We want to find the thickness of a film with (0001) faces at which TiCoO3 (R-3) has a work function of 4.828 eV, give or take 0.003 eV. The runs use PBEsol in VASP 6.6.1. For this question the available settings are 4.6, 9.2, 13.8 and 18.4 Å. Intermediate values cannot be run.

The search begins at 18.4 Å, with a result of 4.811 eV. Because the first run already sat at the end of the range and came out too low, every remaining setting lies on one side of it. We therefore continued with 13.8 Å and obtained 4.819 eV. We need to go further in the same direction, and 4.6 Å gives 5.425 eV. With the target between the values at 4.6 Å and 13.8 Å, we choose 9.2 Å next and obtain 4.827 eV. This is within the tolerance, so the search ends here.